Here, 12 crystals of three elements are candidates, and the task is to find one whose volume per atom is 20.679 Å³, within 0.600 Å³. Volume per atom is calculated for each in turn with PBE in VASP 6.6.1. Known values of mean atomic mass for all candidates are as follows.

```
candidate            mean atomic mass (u)
Ce2CoO4 (I4/mmm)                    57.60
Zr6Ga16Fe7 (I4/mmm)                 70.82
Ba3CdO4 (Pm-3m)                     73.55
AlB4P5 (Cm)                         22.51
CaSn2Pb (P4/mmm)                   121.17
AlIn3Sb4 (P-43m)                   107.31
HfTiN (P-42_1m)                     80.12
Tb3VCd5 (R-3)                      121.09
Cr2Mo4B (Fd-3m)                     71.23
TmNi4B (P6/mmm)                     69.09
GaIn2As3 (Cm)                       87.35
Dy3In2Co6 (Im-3m)                   97.34
```

Guiding the choice here is a trend from earlier results for crystals of three elements, in which a higher mean atomic mass mostly comes with a larger volume per atom.

1. For the first candidate, GaIn2As3, the result is 27.615 Å³.
2. Ce2CoO4 follows, as its mean atomic mass of 57.60 u is lower and the last result was too high. The result is 12.762 Å³.
3. Drawing a straight line through the last two results points to a mean atomic mass of about 73.46 u. Ba3CdO4, with 73.55 u, is nearest among those left and gives 20.395 Å³.

Here the result falls within the tolerance, identifying this crystal as the one looked for.